This report follows a search among 13 crystals that contain mercury. The target is a mean nearest-neighbour distance of 2.4863 Å within 0.0100 Å, and we calculate each candidate with PBE+D3 in SIESTA 5.4.2. The following table gives the known mean atomic mass for each candidate.

| candidate | mean atomic mass (u) |
|---|---|
| Hg2SeS (R3m) | 128.1 |
| CdHgS2 (P-4m2) | 94.3 |
| CdHgSeS (R3m) | 106.0 |
| MgHgBr4 (P-4m2) | 90.8 |
| HgTe (zinc blende) | 164.1 |
| Mg2HgS3 (P6_3mc) | 57.6 |
| MgZn2HgTe4 (P-4m2) | 108.3 |
| MgHgCl4 (P-4m2) | 61.1 |
| MgHgS2 (P-4m2) | 72.3 |
| MgZnHgTe3 (P3m1) | 112.2 |
| Cd5Hg3Te8 (Cm) | 136.5 |
| MgHgI4 (P-4m2) | 122.1 |
| ZnHg4S5 (I-4m2) | 102.8 |

The search relies on earlier results for crystals that contain mercury, in which a higher mean atomic mass mostly comes with a larger mean nearest-neighbour distance.

The first candidate is MgZnHgTe3, and its mean nearest-neighbour distance comes out at 2.7446 Å. Too high. We therefore turn to Mg2HgS3, whose mean atomic mass is lower at 57.6 u, and obtain 2.4681 Å. By linear estimate from the last two results, the target lies near a mean atomic mass of 61.2 u. The closest remaining candidate, MgHgCl4 at 61.1 u, gives 2.4791 Å. The result identifies this crystal as the one sought, which completes the search.